The question here is at which strain along [1-100] under uniaxial stress the maximum zone-centre phonon frequency without LO shift of GaN (wurtzite) reaches 682.35 cm⁻¹, within 0.70 cm⁻¹, and we answer it with PBEsol calculations in VASP. What we have to work with is a fixed set of settings, namely -2.4, -1.2, 0, +1.2 and +2.4 %.

Beginning at 0 %, the result is 677.20 cm⁻¹.

The value falls short, and with only one point we don't know which way to go. A second run at −1.2 % gives 680.86 cm⁻¹.

The step was in the right direction but too small. At −2.4 %, further on, we get 684.39 cm⁻¹.

Here the search ends without a setting that works. The target of 682.35 cm⁻¹ lies between the results for −2.4 % and −1.2 %, which are neighbours among the available settings, but neither result is within the tolerance. The closer of the two is −1.2 %, with 680.86 cm⁻¹, and a straight line between the two results would reach the target at about −1.7 %.